We are looking for a crystal among 10 crystals of space group R3m with an effective electron mass of 0.220 mₑ, give or take 0.010 mₑ. Each candidate is calculated in turn with PBEsol in SIESTA. From previous calculations, we already know the minimum direct gap of every candidate. They are listed below.

```
candidate     minimum direct gap (eV)
B5SbAs4                         1.797
Mg2Zn3Te3Se2                    0.767
Si4Ge                           1.175
AlGaSbAs                        0.427
Pt4TeS7                         0.861
Cd4HgS5                         0.725
Zn3Cd2Se2S3                     1.326
ZrGe2N4                         0.897
Mg4TeSeS2                       1.345
ScBN2                           2.581
```

To choose among the candidates, we lean on earlier results for crystals of space group R3m. In those, a larger minimum direct gap mostly came with a larger effective electron mass.

First up is B5SbAs4, with an effective electron mass of 0.290 mₑ. That is too high, so we pick a crystal with a smaller minimum direct gap next: Mg4TeSeS2, whose minimum direct gap is 1.345 eV. It gives 0.213 mₑ. So this crystal matches within the tolerance, and the search stops here.